Target: a substitution energy of 4.424 eV, within 0.100 eV. Candidates: 11 selenium-doped crystals that contain nitrogen. Method: r2SCAN in the unnamed code, one candidate per run.

Earlier calculations give the distance to the site's neighbours of each candidate:

| candidate | crystal structure | defect | mean distance to neighbours (Å) |
|---|---|---|---|
| AlN | zinc blende | Se-doped, cell of 54 atoms | 2.2668 |
| Ti2N | I4_1/amd | Se-doped, cell of 30 atoms | 2.3334 |
| SiGe5N8 | Pm | Se-doped, cell of 28 atoms | 2.4756 |
| LaY4N5 | R-3m | Se-doped, cell of 30 atoms | 2.7181 |
| Al3GaIn2N6 | P3m1 | Se-doped, cell of 36 atoms | 2.4769 |
| Ta6C2N | P312 | Se-doped, cell of 27 atoms | 2.4065 |
| ZnCN2 | I-42d | Se-doped, cell of 32 atoms | 1.9208 |
| YSc2InN4 | I-4m2 | Se-doped, cell of 32 atoms | 2.5473 |
| W2MoN3 | P-6m2 | Se-doped, +2% biaxial strain in the (0001) plane, cell of 24 atoms | 2.4134 |
| Zn2PN3 | Cmc2_1 | Se-doped, cell of 36 atoms | 2.3195 |
| Hf3TiC2N2 | P4mm | Se-doped, cell of 32 atoms | 2.5131 |

Previous results on selenium-doped crystals that contain nitrogen indicate that the substitution energy is mostly lower when the distance to the site's neighbours is larger. This trend directs the search. The search starts with Se-doped LaY4N5, which gives 0.559 eV. This is too low, so the next candidate has a smaller distance to the site's neighbours: Se-doped AlN, with 2.2668 Å. It gives 5.623 eV. A straight line through the two latest results gives a distance to the site's neighbours of about 2.3737 Å. Se-doped Ta6C2N comes nearest with 2.4065 Å, and its result is 4.351 eV. This matches 4.424 eV within the tolerance. The search ends here.